# Finding a target density of states near the Fermi level within sheets that contain tantalum

Using rev-vdW-DF2 in VASP 6.6.1, I calculate the density of states near the Fermi level of 12 sheets that contain tantalum one at a time until one gives 0.53 states/eV per atom within 0.02 states/eV per atom.

Earlier calculations provide the mean nearest-neighbour distance for each candidate, as follows.

```
candidate,form,mean nearest-neighbour distance (Å)
TaMoSe4,single layer,2.56
TaCrSe4,single layer,2.52
TaInPI,single layer,2.62
HfTaTe4,2 layers,2.83
TaSeS,2 layers,2.52
TaSnSe4,single layer,2.63
TaWMo2S8,2 layers,2.41
TaSe2,single layer,2.60
Ta2PdS6,single layer,2.41
TaMoTe4,single layer,2.75
TaNbPdS6,2 layers,2.41
TaS2,"turned 180°, S over Ta",2.47
```

Earlier results for sheets that contain tantalum show that those with a larger mean nearest-neighbour distance mostly have a higher density of states near the Fermi level. I used this to choose among the candidates.

1. For TaSeS, the first candidate, I get 0.81 states/eV per atom.
2. The result is too high. I move to a smaller mean nearest-neighbour distance and try TaWMo2S8 (2.41 Å), which gives 0.31 states/eV per atom.
3. A straight line through the last two results puts the target at a mean nearest-neighbour distance of about 2.46 Å. Of the remaining candidates, TaS2 comes nearest (2.47 Å), and it gives 0.52 states/eV per atom.

It matches the target of 0.53 states/eV per atom, so the search ends with this crystal.